The task here is to find the share of Sc replaced by Y that brings the lattice parameter c of ScB2 (P6/mmm) to 3.54 Å, with a tolerance of 0.02 Å. The answer comes from calculations with MACE-MPA-0 using MACE 0.3.16. Calculations are available only at the following settings: 0, 25, 50, 75 and 100 %.

The first run, at 50 %, gives 3.70 Å. The result is too high, but one run says nothing about the direction. A second run at 100 % gives 3.88 Å. Taking the last two runs and joining them with a straight line, we expect the target at roughly 6 %. The closest available setting, 0 %, gives 3.54 Å. The result lies within the tolerance, so no further runs are needed.